I search for the biaxial strain in the (001) plane at which the band gap of Si2GeN4 (Imma) comes to 2.97 eV, accepting a deviation of 0.01 eV. Each run is an HSE06@PBE calculation in GPAW. All structures were first relaxed with PBE, and I used them as they were. Only the following settings can be computed: -0.8, 0, +0.8 and +1.6 %.

My first calculation is at +0.8 %, and the result is 3.00 eV. The value is above the target. To learn which direction lowers it, I run a second point at -0.8 % and get 3.07 eV.

From the last two points, a straight line gives roughly +1.49 %. The closest setting I can use is +1.6 %, and it gives 2.97 eV. That is close enough to the target of 2.97 eV, and I stop.